The task is to find the thickness of a film with (001) faces that brings the mean nearest-neighbour distance of CaSi (Cmcm) to 2.7509 Å, within 0.0007 Å. Each run is a calculation with PBE in CP2K. Calculations are available only at the following settings: 3.9, 5.8, 7.7 and 9.7 Å.

The first setting is 7.7 Å. It gives 2.7491 Å.

The value is below the target. The direction to move is not yet known, so we try 3.9 Å. The result is 2.6810 Å.

The direction was wrong. We reverse and try 9.7 Å, which yields 2.7509 Å.

That value falls within the tolerance, and the search stops here.